Determination of the biaxial strain in the (10-10) plane at which SiBPN4 (R3) attains a prescribed density

It is asked at which biaxial strain in the (10-10) plane the density of SiBPN4 (R3) reaches 2.363 g/cm³, within 0.008 g/cm³. The question is answered by calculations with PBEsol in VASP 6.6.1. The settings open to calculation are restricted to 0, +1.5, +3 and +4.5 %.

The search is begun at +3 %, where 2.416 g/cm³ is obtained. The value obtained so far is too high. Since stretching a crystal usually lowers its density, the next run is made at +4.5 %, which gives 2.360 g/cm³. This is within the tolerance, and the search ends.